Selecting one of the crystals of two elements by its volume per atom

A crystal with a volume per atom of 28.4 Å³, within 0.6 Å³, is sought among 13 crystals of two elements. One candidate at a time is calculated with revPBE+D3(BJ) in VASP.

The mean atomic mass of each candidate is already known and is listed below.

```
candidate	mean atomic mass (u)
MoS2 (P6_3/mmc)	53.4
ScF3 (ReO3 type)	25.5
InP (zinc blende)	72.9
AlRu (CsCl type)	64.0
SiC (zinc blende)	20.0
SiO2 (P4_12_12)	20.0
BP (zinc blende)	20.9
HfO2 (Pca2_1)	70.2
Be2C (antifluorite)	10.0
GaSb (zinc blende)	95.7
WS2 (P6_3/mmc)	82.7
AlNi3 (Cu3Au type)	50.8
NiO (rock salt)	37.3
```

For crystals of two elements, earlier results link the mean atomic mass to the volume per atom. Those with a higher mean atomic mass mostly have a larger volume per atom. The search makes use of this trend. Candidate 1 is Be2C. Its volume per atom is 6.4 Å³. The result is below the target. A higher mean atomic mass is chosen next: GaSb, with 95.7 u, which gives 28.4 Å³. With 28.4 Å³, GaSb meets the target of 28.4 Å³. The search took two runs.